Target: a density of 9.507 g/cm³, within 0.500 g/cm³, among 11 crystals of space group Fm-3m that contain germanium. Each candidate is calculated in turn using PBE in VASP. The candidates are listed below with their mean atomic mass, which is already known.

```
candidate  mean atomic mass (u)
PtGe3                     103.2
Pt6IrGe                   179.4
Y3Ge6S                     73.5
Ca7Ge                      44.1
Ge3N                       58.0
OsGe7                      87.3
NiGe3                      69.1
Sc3Ge                      51.9
Ge3P4                      48.8
In2GeO6                    44.3
W3Ge                      156.0
```

In crystals of space group Fm-3m that contain germanium, as earlier results show, a higher density mostly accompanies a higher mean atomic mass. The search uses this as a guide.

First comes Ge3N. Its density is 6.280 g/cm³. The result falls short, so a higher mean atomic mass is tried: OsGe7, at 87.3 u, gives 4.921 g/cm³. Contrary to the rule of thumb, the result for OsGe7 moves away from the target, so the mean atomic mass is only a rough guide. The search continues. As the value is below the target, PtGe3 is chosen next for its higher mean atomic mass of 103.2 u. It yields 9.724 g/cm³. The result is close enough to the target, and the search among crystals stops here.